## Finding the biaxial strain in the (010) plane that gives LaCuTeS (P2_1/c) a chosen mean nearest-neighbour distance

Problem: find the biaxial strain in the (010) plane for which the calculated mean nearest-neighbour distance of LaCuTeS (P2_1/c) lies within 0.001 Å of 2.500 Å. Method: PBEsol, in VASP 6.6.1. Only the following settings are available for runs: -1.5, -0.75, 0, +0.75 and +1.5 %.

Starting at +1.5 %, we find 2.512 Å. At this stage the value is too high. Physics helps with the next step: stretching a crystal usually moves its atoms apart. We therefore choose 0 %, which gives 2.500 Å. That is within the tolerance, and the search is complete.